**Which of the crystals that contain indium has the effective electron mass we want**

The question is which of 12 crystals that contain indium has an effective electron mass of 0.23 mₑ, within 0.01 mₑ. I calculated the effective electron mass for one candidate at a time, with LDA in SIESTA. The geometries come from an earlier relaxation with r2SCAN. That is not the method behind the values here. Each candidate's minimum direct gap is known from earlier calculations, as follows:

```
candidate,structure,minimum direct gap (eV)
YSc3In4N8,P3m1,1.129
Al3In2BN6,Cm,1.741
Y2In3BN6,Cm,0.865
ScGa2In3N6,C2,1.284
Sc2AlInO6,R3,3.918
Y3In2N5,Immm,0.787
Al3InSe6,Cm,0.553
Al3InO6,Cm,3.396
GaInTeS2,Imm2,1.698
Al3GaInP5,R3m,1.274
Y2Sc2AlInN6,P2/m,0.804
Sc3In2N5,Immm,0.965
```

For crystals that contain indium, earlier results link the two properties. Those with a larger minimum direct gap mostly have a larger effective electron mass. I picked candidates on that basis. The search began with Al3InSe6. That gives 0.11 mₑ. The result is below the target. I moved to a crystal with a larger minimum direct gap, GaInTeS2 with 1.698 eV. It comes out at 0.23 mₑ. That settles it, after two runs in total.